Goal: the biaxial strain in the (001) plane at which the volume per atom of Ba2MgWO6 (Fm-3m) reaches 13.841 Å³, within 0.010 Å³. Calculations use CHGNet 0.3.0 in the chgnet package. The available settings are -0.8, 0, +0.8 and +1.6 %. No others can be run.

At 0 %, the first calculation gives 13.932 Å³. The result is too high. From physics, stretching a crystal usually gives it more volume. That points to -0.8 % as the next setting. -0.8 % gives 13.844 Å³. This is close enough. The search is complete after two runs.